Density of La4Y2O9 (C2/m) as a function of pressure, and where it meets the target

Using PBEsol in VASP 6.6.1, I looked for the pressure that brings the density of La4Y2O9 (C2/m) to 7.142 g/cm³, to within 0.030 g/cm³. Keep in mind that we can run it at 0, 5, 10 and 15 GPa, and at no other setting.

I started at 0 GPa, which gave 6.475 g/cm³.

The value so far is too low. Since pressure raises the density, the next setting belongs on the side that corrects this, so I tried 10 GPa, which gives 6.950 g/cm³.

Going by a straight line through the last two points, the target should be reached near 14.0 GPa. The nearest available setting, 15 GPa, gave 7.154 g/cm³.

This result is close enough to 7.142 g/cm³, so no further runs are needed. The search took three runs in total.